The task is to find the biaxial strain in the plane normal to [001] at which GaSb (zinc blende) has a shortest interatomic distance of 2.64 Å, to within 0.01 Å. The shortest interatomic distance is calculated with LDA in the unnamed code. Only the settings -2.5, -1, 0 and +2 % are available for the runs, so the answer has to be one of these.

At 0 %, the first calculation gives 2.62 Å.
The value so far is too low. Since stretching a crystal usually moves its atoms apart, the next setting to try is +2 %, which gives 2.64 Å.
Since this value lies within the tolerance, no further run is needed.